### Solving for biaxial strain in the (10-10) plane: the density of ZnO (wurtzite)

We look for the biaxial strain in the (10-10) plane that brings the density of ZnO (wurtzite) to 5.66 g/cm³ within 0.01 g/cm³, using PBEsol in Quantum ESPRESSO 7.5. The set of possible settings consists of -0.8, 0, +0.8 and +1.6 % and nothing in between.

We start at 0 % and obtain 5.73 g/cm³. We know that stretching a crystal usually lowers its density. With the current value too high, this points to +1.6 %, which yields 5.66 g/cm³. With this run the target 5.66 g/cm³ is met within the tolerance. The search is complete after two runs.